**WTeSe (single layer): the biaxial strain in its plane that gives a chosen minimum direct gap**

This search looks for the biaxial strain in its plane that gives WTeSe (single layer) a minimum direct gap of 1.152 eV, within 0.020 eV. All runs use r2SCAN in VASP. Calculations can be done for 0, +1.2, +2.4 and +4.8 % and for no other settings.

First setting 0 %. The value comes out as 1.421 eV. Run one was at an extreme setting. The value was above the target. Only one direction is left to search. +1.2 % was tried next. Result: 1.283 eV.

The last two points on a straight line give about +2.3 % for the target. The run goes to +2.4 %, the nearest option, and gives 1.163 eV. This is close enough. The search is complete after three runs.

The table below gives every run described above, in order.

| strain (%) | minimum direct gap (eV) |
|---|---|
| 0 | 1.421 |
| 1.2 | 1.283 |
| 2.4 | 1.163 |